### Bulk modulus across crystals with the antifluorite structure: search for a target value

Candidates come from a set of 10 crystals with the antifluorite structure, and optB86b-vdW calculations in VASP give the bulk modulus of each in turn until one reaches 229.4 GPa, within 5.0 GPa. The following table lists the volume per atom for each candidate, taken from earlier calculations.

| candidate | volume per atom (Å³) |
|---|---|
| Rh2As | 15.50 |
| Al2Ni | 15.09 |
| Ti2Ni | 16.25 |
| Pd2Si | 15.42 |
| Rh2Sb | 18.04 |
| Ga2Au | 19.34 |
| Ga2Pt | 17.68 |
| Co2P | 11.26 |
| Al2Cu | 15.93 |
| Ru2P | 14.08 |

For crystals with the antifluorite structure, earlier results indicate that the volume per atom and the bulk modulus mostly move in opposite directions. The search therefore picks candidates by their volume per atom. We start with Rh2Sb, which gives 170.7 GPa. This is too low, so the next candidate has a smaller volume per atom: Al2Cu, at 15.93 Å³. It gives 97.6 GPa. The result for Al2Cu moves away from the target, against the rule of thumb, so the volume per atom does not decide the outcome alone. The search continues. To bring the result up toward the target, we choose a smaller volume per atom: Co2P with 11.26 Å³, giving 232.1 GPa. The search therefore ends with this crystal as the one sought.